**Search across films that contain germanium for a given work function**

Which of the 12 films that contain germanium has a work function of 4.57 eV, to within 0.03 eV? The work function is calculated for one candidate at a time with PBE in Quantum ESPRESSO. The candidates and their mean nearest-neighbour distance, as found in earlier calculations, are as follows.

| candidate | crystal structure | film | mean nearest-neighbour distance (Å) |
|---|---|---|---|
| TiNiSiGe(100) | Pmn2_1 | 5.8 Å | 2.4484 |
| RbRu2Ge2(010) | Fddd | 5.3 Å | 2.6492 |
| Au2Ge2Te5(11-20) | P-3m1 | 4.2 Å | 2.7158 |
| WSiGe(010) | – | 8 Å, Ge at the surface | 2.5911 |
| TiPdGe(10-10) | P-62m | 9.6 Å | 2.5681 |
| CoNiSiGe(100) | P2_1 | 4.6 Å | 2.3589 |
| NiPdGe(100) | P4/nmm | 5.5 Å | 2.4102 |
| ZrGe(10-10) | NiAs type | 13.2 Å | 2.7440 |
| Nb2GeSe(100) | Imm2 | 6.9 Å | 2.5722 |
| NiPtGe2(010) | Pmc2_1 | 12.1 Å | 2.4195 |
| ScTaGe4(110) | F222 | 4.5 Å | 2.5781 |
| LaRhGe3(100) | I4mm | 6.7 Å | 2.5990 |

In earlier results for films that contain germanium, crystals whose mean nearest-neighbour distance is larger mostly have a work function that is smaller. This trend steers the search.

1. We begin with Nb2GeSe(100), which gives 4.35 eV.
2. Too low. The next choice is TiPdGe(10-10), whose mean nearest-neighbour distance of 2.5681 Å is smaller, and it yields 4.42 eV.
3. The last result is short of the target, so the search moves to TiNiSiGe(100), which has a smaller mean nearest-neighbour distance (2.4484 Å). It returns 4.44 eV.
4. The result lies below the target. We therefore move to a smaller mean nearest-neighbour distance and try NiPdGe(100) (2.4102 Å), which gives 4.58 eV.

The value is close enough to 4.57 eV, so this is the crystal required.